The isotropic strain giving a shortest interatomic distance of 1.97 Å ± 0.01 Å for Cu3N (Pm-3m) is sought. Runs are made with PBE in the unnamed code. Runs are possible only at the following settings: 0, +0.76, +1.54, +2.85 and +4.94 %.

Starting at 0 %, a value of 1.91 Å is found. Because stretching the lattice lengthens the bonds, and the value obtained so far is too low, the search was moved to +0.76 %. This run gave 1.93 Å. A straight line through the last two runs reaches the target at about +2.28 %. The nearest available setting, +2.85 %, gives 1.97 Å. This meets the target of 1.97 Å within the tolerance. No further runs were made.